Determining the strain along [11-20] under uniaxial stress needed for a given volume per atom of LaCuO2 (R-3m)

We wish to determine the strain along [11-20] under uniaxial stress that brings the volume per atom of LaCuO2 (R-3m) to 18.247 Å³, to within 0.010 Å³. The calculations are made in VASP 6.6.1 with MS1. Only the settings 0, +1, +2 and +3 % are available for the calculations.

To begin with, we try 0 %, and the result is 18.162 Å³.

Our result is too low, and we use what is known to decide the next step. As stretching a crystal usually gives it more volume, the appropriate setting is +1 %. With it we obtain 18.246 Å³. This is within the tolerance of the target, so the search ends here after two runs.